# Reaching a target volume per atom in CoNi3Si2Ge2 (Pm) by adjusting the biaxial strain in the (001) plane

This section asks what biaxial strain in the (001) plane brings the volume per atom of CoNi3Si2Ge2 (Pm) to 12.80 Å³. A tolerance of 0.02 Å³ applies, and the calculations use PET-MAD-S 1.6 in UPET 0.3.1. Calculations are available only at 0, +1.5, +3 and +4.5 %.

The first setting tried is 0 %. It gives 12.47 Å³.

So far the value is too low. The relevant fact is that stretching a crystal usually gives it more volume. Accordingly, +3 % is tried next. Its result is 12.79 Å³.

This lies within the tolerance of the target, and the search ends.